To find the thickness of a film with (001) faces giving SrS (rock salt) an electron affinity of 1.64 eV (tolerance 0.01 eV), a series of AM05 calculations was run in SIESTA. Geometry relaxation had been carried out with r2SCAN and was not repeated here. Settings other than 9, 12, 14.9 and 17.9 Å cannot be run.

Run 1 at 12 Å gives 1.61 eV. The value is too low, and the direction of change is not yet known, so a second run is made at 17.9 Å, giving 1.67 eV. Since the results at 12 Å and 17.9 Å bracket the target, 14.9 Å is tried next and yields 1.64 eV. The deviation from the target is within the tolerance, which ends the search.

A complete list of the runs, in order of execution, follows.

| thickness (Å) | electron affinity (eV) |
|---|---|
| 12 | 1.61 |
| 17.9 | 1.67 |
| 14.9 | 1.64 |